# MgO (rock salt): minimum direct gap controlled by thickness of a film with (001) faces

Question: at which thickness of a film with (001) faces does the minimum direct gap of MgO (rock salt) reach 3.361 eV, within 0.020 eV? Calculations with PBE+D3 in GPAW 26.7.0 answer it. The accessible settings are limited to 4.3, 6.4, 8.5 and 10.6 Å.

The first run, at 8.5 Å, gives 3.617 eV.

The value is above the target, but one run cannot show the direction. At 10.6 Å the result is 3.675 eV.

Since the last step led away from the target, the search turns to 6.4 Å, which gives 3.514 eV.

Not far enough yet. At 4.3 Å, further in the same direction, the result is 3.366 eV.

That is within the tolerance. The search stops here, after four runs.